**Shear modulus across crystals of space group Pmmm: search for a target value**

Goal: a shear modulus of 66 GPa (tolerance 3 GPa) among 14 crystals of space group Pmmm. Method: PET-OMat-S in UPET 0.3.1, one candidate per run.

The table below gives the volume per atom of each candidate, taken from earlier calculations.

| candidate | volume per atom (Å³) |
|---|---|
| Mn2Al4NiHg | 14.3 |
| Nb3WO8 | 12.3 |
| NbCr5C6 | 9.1 |
| MnCoPdPt | 13.8 |
| Ni3Au | 12.6 |
| ErScC4 | 9.9 |
| Mn2PdPt | 15.1 |
| Nb3Al5 | 16.5 |
| TaVO4 | 11.6 |
| Sn2Pb2TeSe2S | 29.6 |
| Ti4TaNb2Al9 | 16.4 |
| Mn2CoNi | 10.6 |
| FePdPt2 | 14.2 |
| Mn3In2Re3C2 | 13.6 |

To choose among the candidates, I rely on earlier results for crystals of space group Pmmm, which show that those with a larger volume per atom mostly have a lower shear modulus.

1. My first calculation was for NbCr5C6. It gave 143 GPa.
2. Since the value exceeds the target, I took Nb3Al5, whose volume per atom is larger at 16.5 Å³. The result was 68 GPa.

This crystal is the one I was looking for.